Searching crystals of three elements for a given band gap

The task is to find, among 9 crystals of three elements, a crystal with a band gap of 2.87 eV within 0.10 eV. We use G0W0@LDA in ABINIT and treat the candidates one by one. We take the crystal structures from relaxations carried out beforehand with r2SCAN. We know the mean atomic mass of all candidates in advance, as the table below shows.

| candidate | structure | mean atomic mass (u) |
|---|---|---|
| AlAuS2 | P6_3/mmc | 72.0 |
| GaBP2 | P-4m2 | 35.6 |
| AlAgS2 | P6_3/mmc | 49.7 |
| Zn3SeS2 | P3m1 | 56.5 |
| KNbO3 | R3m | 36.0 |
| NbFeSb | half-Heusler | 90.2 |
| ScTaO4 | Cmmm | 48.3 |
| ZrTeO | half-Heusler | 78.3 |
| Cs2PtC2 | P-3m1 | 97.0 |

The choice of the next candidate follows a trend seen in earlier results for crystals of three elements: a higher mean atomic mass mostly comes with a smaller band gap.

We begin with Cs2PtC2, which gives 1.91 eV.

Too low a value calls for a lower mean atomic mass. With 78.3 u, ZrTeO fits, and its calculation yields 0.91 eV.

The rule of thumb fails for ZrTeO, whose result lies further from the target. The mean atomic mass therefore does not determine everything, and we carry on. We are below the target and move to AlAgS2, whose mean atomic mass of 49.7 u is lower. This gives 2.85 eV.

AlAgS2 reaches 2.87 eV within the tolerance, at 2.85 eV. This ends the search.